# Screening crystals that contain tellurium for a target net spin moment per atom

Here we search 11 crystals that contain tellurium for a net spin moment per atom of 0.216 μB, allowing 0.030 μB either way. Every calculation is an optB88-vdW run in SIESTA, made for one candidate before moving on. Before these calculations were made, each structure was relaxed using PBE+D3(BJ).

From earlier calculations, the density of states near the Fermi level of each candidate is already known, as listed below.

\begin{tabular}{lrr}
\hline
candidate & structure & DOS within 0.2 eV of the Fermi level (states/eV per atom) \\
\hline
FeTe & P4/nmm & 0.69 \\
V2TeS3 & P3m1 & 0.68 \\
HfTaVTe6 & P3m1 & 0.61 \\
ZrHfVTe6 & P3m1 & 0.49 \\
HfVPtTe6 & P3m1 & 0.50 \\
Mn4Te3Se & P4mm & 0.73 \\
Fe4Te3Se & P4mm & 0.71 \\
HfVSnTe6 & P3m1 & 0.59 \\
VInTe2Se2 & P-6m2 & 0.59 \\
HfTiVTe6 & P3m1 & 0.51 \\
VPtTe4 & P2/m & 0.61 \\
\hline
\end{tabular}

In earlier results for crystals that contain tellurium, those with a higher density of states near the Fermi level have mostly had a larger net spin moment per atom, so we choose candidates with this in mind. The first candidate is HfVSnTe6, whose net spin moment per atom comes out at 0.155 μB. To bring the value up, we move to HfTaVTe6, whose density of states near the Fermi level of 0.61 states/eV per atom is higher. Its result is 0.144 μB. With HfTaVTe6 the value has moved the wrong way, which shows that the density of states near the Fermi level is not the only factor. We carry on with the search. To bring the value up, we move to FeTe, whose density of states near the Fermi level of 0.69 states/eV per atom is higher. Its result is 1.032 μB. That is too high, so we turn to a crystal with a lower density of states near the Fermi level: V2TeS3, whose density of states near the Fermi level is 0.68 states/eV per atom. It gives 0.208 μB. This crystal is therefore the one we wanted, found after four runs.